**The strain along [010] under uniaxial stress at which Mg2PN3 (Cmc2_1) reaches a chosen minimum direct gap**

Using HSE06 in VASP 6.6.1, I searched for the strain along [010] under uniaxial stress at which the minimum direct gap of Mg2PN3 (Cmc2_1) equals 5.855 eV, within a tolerance of 0.005 eV. Runs are possible only at the following settings: -2.4, -1.2, 0, +1.2 and +2.4 %.

I began at −2.4 %, which gave 5.872 eV.
With the extreme setting of the first run giving too high a result, every remaining candidate lay on a single side of it. Of these, 0 % was tried next, and the calculation returned 5.845 eV.
A linear estimate based on the last two runs gives about −0.9 %, so I took the nearest available setting, −1.2 %. It gave 5.858 eV.
As this is within the tolerance, no further runs were needed. The search took three runs in total.